Among 8 crystals of space group P6_3/mmc that contain tellurium, one with a volume per atom of 28.64 Å³, within 0.50 Å³, is wanted. The calculations are done with r2SCAN in VASP, candidate by candidate. Before the search begins, the mean atomic mass is known for every candidate. The table lists these values.

```
candidate,mean atomic mass (u)
SnTe,123.16
CdTe,120.00
HgTe,164.09
BiTe,168.29
BeTe,68.31
MoTe2,117.05
PbTe,167.40
MgTe,75.95
```

Among crystals of space group P6_3/mmc that contain tellurium, earlier results suggest that the volume per atom is mostly larger when the mean atomic mass is higher. The search makes use of this trend.

A first calculation for SnTe gives 40.38 Å³. Too high. The next choice is BeTe, with a lower mean atomic mass of 68.31 u, and it yields 28.61 Å³. This crystal is the one we were looking for, so the search ends after two runs.